We search 12 crystals of space group R3 that contain sulfur for one with a longitudinal speed of sound of 2.915 km/s to within 0.100 km/s. Candidates are calculated one after another using PET-OMat-S in UPET. As a guide, the known values of the mean atomic mass are listed below for each candidate.

```
candidate   mean atomic mass (u)
Mn3SO6                      29.3
Fe4Te7S                     95.7
Mg2NbAlS6                   36.1
Mg2ZrVS6                    38.3
Pd4Se7S                     84.2
Pd4Se3S5                    68.6
Y3Au3Se4S2                 103.1
Mg2ZrSnS6                   45.1
Fe4Te3S5                    63.9
NaLiTaNbS6                  49.6
Na2TaNbS6                   51.2
Y3Au3SeS5                   91.4
```

The choice of the next candidate follows a tendency seen in earlier results for crystals of space group R3 that contain sulfur, where a higher mean atomic mass mostly goes with a lower longitudinal speed of sound. The first candidate is Pd4Se3S5, with a longitudinal speed of sound of 4.083 km/s. The result lies above the target. Moving to a higher mean atomic mass, we calculate Y3Au3SeS5 (mean atomic mass 91.4 u) and find 3.211 km/s. A linear estimate from the last two results places the target near a mean atomic mass of 99.1 u. The closest remaining candidate is Fe4Te7S (95.7 u), which yields 4.923 km/s. The calculation for Fe4Te7S does not follow the rule of thumb, since the result moves away from the target. Other factors besides the mean atomic mass matter, so we continue. Since the result is too high, the next candidate should have a higher mean atomic mass. We choose Y3Au3Se4S2, with 103.1 u, and obtain 2.934 km/s. With this result, the crystal sought has been found, after four runs in total.